## Search among crystals that contain gallium for a target formation energy

Which of 11 crystals that contain gallium has a formation energy of -1.25 eV/atom, within 0.04 eV/atom? I calculated the formation energy with SevenNet-0 in SevenNet, one candidate at a time.

The table below gives the known mean atomic mass of every candidate.

```
candidate      structure  mean atomic mass (u)
Ga2SbP            P4/mmm                 73.05
GaIn4As5            Imm2                 90.36
Ga4InSb2As3           Cm                 86.20
GaIn4Sb4As          Imm2                109.10
ScGaAu2Se4         P-3m1                103.06
Sc6Al3GaB2N12       P31m                 25.42
ZnAlGaSe4            I-4                 68.28
Sc2AlGaN4         P4/mmm                 30.33
GaAuSn2O6             R3                 60.01
Ga3In3As5P            P1                 79.93
GaInS3          P6_3/mmc                 56.14
```

For crystals that contain gallium, earlier results indicate that a higher mean atomic mass mostly goes with a higher formation energy, and I chose the candidates with this in mind.

The first candidate is GaIn4As5, and its formation energy comes out as -0.25 eV/atom. The result lies above the target, so the next candidate was Sc2AlGaN4, with a lower mean atomic mass of 30.33 u. Its result is -1.24 eV/atom. So this is the crystal that the search was meant to find, reached after two runs.